Which of 12 crystals that contain bromine has a band gap of 0.95 eV, within 0.20 eV? We calculate the band gap candidate by candidate with PBE in Quantum ESPRESSO 7.5. Earlier calculations give the mean nearest-neighbour distance for every candidate, as the following table shows.

| candidate | mean nearest-neighbour distance (Å) |
|---|---|
| CsRbBrCl (P4/mmm) | 3.51 |
| Na3LiBr4 (P-43m) | 2.69 |
| In2Ag2IBr2Cl (P4mm) | 2.89 |
| CuTe2Br (P2_1/c) | 2.53 |
| Rb4CuBiBr3 (P-6m2) | 3.34 |
| PdPtBr8 (Imm2) | 2.49 |
| AlCuAsBr (I2_12_12_1) | 2.39 |
| KLaBr3Cl (R3m) | 3.06 |
| RbAu2Br3 (Cmcm) | 2.82 |
| NiHgAsBr (P3m1) | 2.40 |
| Cs3BrCl2 (P-6m2) | 3.57 |
| K5Br4Cl (I4/mmm) | 3.27 |

Earlier results indicate that, among crystals that contain bromine, the band gap is mostly larger when the mean nearest-neighbour distance is larger. We let this guide the search.

We begin with Na3LiBr4 and find 4.25 eV. To lower the result, we pick AlCuAsBr, whose mean nearest-neighbour distance is smaller at 2.39 Å. The calculation gives 1.06 eV. For AlCuAsBr the value is 1.06 eV, close enough to 0.95 eV. The search takes two runs.